Looking through crystals of two elements for the right band gap

The task is to pick out, from 13 crystals of two elements, one with a band gap of 7.779 eV within 0.200 eV. The candidates are calculated singly with HSE03 in VASP. The crystal structures were relaxed beforehand with PBEsol.

Each candidate's mean atomic mass is known in advance, and the list is below.

```
candidate    structure  mean atomic mass (u)
AuBr         rock salt                   138
Hg2O             Pn-3m                   139
GaN           wurtzite                    42
BAs        zinc blende                    43
Si5Ge             P3m1                    36
OsP2              Pnnm                    84
NbO2            I4_1/a                    42
SiSe2            I-42d                    62
P2Se5             Fdd2                    65
B2Te5             I4/m                    94
CoGe             P2_13                    66
KH           rock salt                    20
LiCl         rock salt                    21
```

In earlier results for crystals of two elements, those with a higher mean atomic mass have tended to show a smaller band gap, and we use that to choose the next candidate. First up is SiSe2, with a band gap of 3.037 eV. The result is below the target, so the next pick has a lower mean atomic mass. That is LiCl, with 21 u, and it gives 7.693 eV. This is the one we were looking for, found after two runs.